We want the pressure at which Si2GeN4 (R3m) has a band gap of 2.55 eV, give or take 0.01 eV. I used LDA in SIESTA to find it. The runs are limited to 0, 2.5, 5, 7.5 and 10 GPa.

Starting at 0 GPa, I got 2.52 eV. Since the first run already used a setting at the end of the range, there was nowhere to go but back. Its value had been too low. I moved to 5 GPa. That run gives 2.59 eV. Drawing a straight line through the last two points puts the target near 2.1 GPa. The nearest setting I can use is 2.5 GPa. It gives 2.55 eV. This is close enough to 2.55 eV. The search ends after three runs.